At what pressure does the lattice parameter a of SrO (CsCl type) come to 2.9518 Å, within 0.0080 Å? To answer this, we ran calculations with rigid-ion Morse in LAMMPS at a sequence of settings. Our runs are restricted to 0, 5, 10, 15 and 20 GPa, which means any answer must come from among these points.

Our starting point was 0 GPa, where the calculation gave 3.0989 Å. The value obtained so far was too high, and since pressure usually shortens the lattice parameters, the search moved to 10 GPa, which gave 3.0086 Å. Following a straight line through the previous two results, we expected to meet the target at about 16.3 GPa. The closest available setting, 15 GPa, gave 2.9753 Å. A straight line through the last two runs reaches the target at about 18.5 GPa. The nearest available setting is 20 GPa, and the run there gave 2.9468 Å. That is close enough to the target of 2.9518 Å, and no further runs were needed.